Exercise: find the biaxial strain in the (0001) plane for which the Poisson's ratio of InN (wurtzite) equals 0.3534 to within 0.0030. We use PBEsol, as implemented in Quantum ESPRESSO 7.5. The calculations are limited to the settings -3, -1.5, 0, +1.5 and +3 %.

A first calculation at +3 % yields 0.2948. A first result below the target at the outermost setting leaves only one direction open. The search therefore turns to 0 % and finds 0.3244. A linear estimate from the last two runs gives about −2.9 %. The nearest setting we can use is −3 %. There the value is 0.3525. This lies within the tolerance, so we are done.